Question: which of 9 crystals that contain potassium reaches a Debye temperature of 410 K, within 10 K? I answer it one calculation at a time, with PBEsol in the unnamed plane-wave code.

The mean atomic mass of each candidate is already known:

<table>
<tr><th>candidate</th><th>mean atomic mass (u)</th></tr>
<tr><td>KAg2Cl3 (Immm)</td><td>60</td></tr>
<tr><td>K2SeS2 (Cmc2_1)</td><td>44</td></tr>
<tr><td>KBiO2 (R-3m)</td><td>70</td></tr>
<tr><td>CsK3Tl4O4 (P1)</td><td>94</td></tr>
<tr><td>KAsO2 (R-3m)</td><td>37</td></tr>
<tr><td>K5NaMnCl8 (Immm)</td><td>37</td></tr>
<tr><td>K2WCl6 (Fm-3m)</td><td>53</td></tr>
<tr><td>KSbO2 (R-3m)</td><td>48</td></tr>
<tr><td>KCrS2 (R-3m)</td><td>39</td></tr>
</table>

I rely on a trend seen in earlier results for crystals that contain potassium: a higher mean atomic mass usually means a lower Debye temperature.

The first calculation, for KAg2Cl3, gives 147 K.

Below target. The next choice is KAsO2, with a lower mean atomic mass of 37 u, giving 469 K.

A linear estimate gives a mean atomic mass of about 41 u. Among the remaining candidates, KCrS2 is closest with 39 u. It gives 414 K.

That matches 410 K, so the search ends here.